Among 9 crystals with the wurtzite structure, I searched for one with a density within 0.100 g/cm³ of 5.698 g/cm³, calculating the candidates one at a time with r2SCAN in the unnamed plane-wave code.

For all candidates, the mean atomic mass was known beforehand. It is listed here.

```
candidate  mean atomic mass (u)
SnSe                       98.8
InN                        64.4
BN                         12.4
HgTe                      164.1
GaN                        41.9
PbSe                      143.1
AlN                        20.5
MnS                        43.5
SiN                        21.0
```

For crystals with the wurtzite structure, earlier results indicate that a higher mean atomic mass mostly goes with a higher density, and I chose the candidates with this in mind.

1. A first run for MnS gives 3.210 g/cm³.
2. Too low, so I looked for a higher mean atomic mass and took PbSe (143.1 u). The result is 6.596 g/cm³.
3. A straight line through the last two results puts the target at a mean atomic mass of about 116.7 u. Of the remaining candidates, SnSe comes closest (98.8 u), and it gives 4.768 g/cm³.

I made three runs in total and did not find the crystal I was looking for. By the rule behind the search and the values obtained, its mean atomic mass should lie between 98.8 u and 143.1 u. None of the candidates left untried falls in that window. The nearest value came from PbSe, with 6.596 g/cm³.